Matching a target maximum gap near the Fermi level within aluminium-doped crystals

Sought is a crystal among 12 aluminium-doped crystals whose maximum gap near the Fermi level lies within 0.06 eV of 0.54 eV. Calculations use LDA in CP2K 2026.2, one candidate after another. Given data: the distance to the site's neighbours of every candidate, taken from earlier calculations.

| candidate | crystal structure | defect | mean distance to neighbours (Å) |
|---|---|---|---|
| GeBi2Te4 | R-3m | Al-doped, cell of 28 atoms | 2.894 |
| ZrNiSn | I-4m2 | Al-doped, −1% biaxial strain in the (001) plane, cell of 24 atoms | 2.555 |
| TiO2 | P4_2/mnm | Al-doped, +1.2% biaxial strain in the (001) plane, cell of 24 atoms | 1.932 |
| SiGe6 | Cm | Al-doped, cell of 28 atoms | 2.430 |
| SiCO4 | C222_1 | Al-doped, cell of 24 atoms | 1.719 |
| CdZnS2 | P-4m2 | Al-doped, cell of 32 atoms | 2.282 |
| MgHgS2 | R3m | Al-doped, +1.5% biaxial strain in the (0001) plane, cell of 28 atoms | 2.273 |
| ZnSiAsP | Cc | Al-doped, cell of 32 atoms | 2.366 |
| SnS2 | CdI2 type | Al-doped, −1.2% biaxial strain in the (0001) plane, cell of 27 atoms | 2.439 |
| Si7Ge6C | R3 | Al-doped, cell of 28 atoms | 2.400 |
| Si3Ge4Sn | Pmm2 | Al-doped, cell of 32 atoms | 2.421 |
| MgGeP2 | I-42d | Al-doped, cell of 32 atoms | 2.333 |

To choose the next candidate, use the trend seen earlier for aluminium-doped crystals: those with a larger distance to the site's neighbours mostly have a smaller maximum gap near the Fermi level.

1. For Al-doped MgHgS2, the first candidate, the calculation gives 0.69 eV.
2. Since the value is too high, the search moves to a larger distance to the site's neighbours. The choice is Al-doped MgGeP2 (2.333 Å), which gives 1.46 eV.
3. The rule of thumb fails for Al-doped MgGeP2, whose result moved away from the target. Since distance to the site's neighbours does not settle it alone, the search goes on. Since the value is too high, the search moves to a larger distance to the site's neighbours. The choice is Al-doped SnS2 (2.439 Å), which gives 0.61 eV.
4. To bring the value down, Al-doped ZrNiSn is taken next, since its distance to the site's neighbours is larger (2.555 Å). The result is 0.57 eV.

Here the crystal meets the target of 0.54 eV, and no further candidates need checking.